Search among films that contain sodium for a wanted work function

Among 10 films that contain sodium, we looked for a crystal with a work function of 4.779 eV, within 0.060 eV. Each candidate was calculated separately with r2SCAN in VASP 6.6.1.

We started from the mean nearest-neighbour distance of the candidates, which earlier calculations had already provided, as given below.

| candidate | crystal structure | film | mean nearest-neighbour distance (Å) |
|---|---|---|---|
| NaAlGe(100) | P4/nmm | 6.2 Å | 2.73 |
| NaAlSi(100) | P4/nmm | 6.2 Å | 2.70 |
| Na3P(10-10) | P6_3/mmc | 12.8 Å | 2.75 |
| NaLi(110) | – | 10 Å, Na at the surface | 2.97 |
| NaBi(110) | P4/mmm | 19.2 Å | 3.28 |
| NaCu4S4(11-20) | P-3m1 | 5.6 Å | 2.23 |
| Na6ZnGe2(010) | C2/m | 5.2 Å | 2.69 |
| NaCrSe2(11-20) | R-3m | 5.5 Å | 2.59 |
| NaGa4(100) | I4/mmm | 6.3 Å | 2.69 |
| Th3Na(111) | Cu3Au type | 11.4 Å | 3.42 |

The choice of the next candidate followed earlier results for films that contain sodium, in which a larger mean nearest-neighbour distance was mostly accompanied by a smaller work function. Na3P(10-10) was taken first, and its work function came out at 2.985 eV. Because the last result was too low, NaCu4S4(11-20), with a smaller mean nearest-neighbour distance of 2.23 Å, was calculated next and gave 4.801 eV. This was the crystal we had been looking for, and the search ended there.